Goal: the biaxial strain in the (11-20) plane where HfNb2CN2 (P3m1)'s in-plane stress comes to 10.626 GPa, within 1.000 GPa. Calculations are done with PBEsol in VASP. Runs are possible only at -2, -1, +1 and +2 %.

At -1 %, the first run gives -6.071 GPa. The result is too low. Recall that more stretching needs more tensile stress. We therefore try +2 % and get 10.401 GPa. This is within the tolerance. The search ends.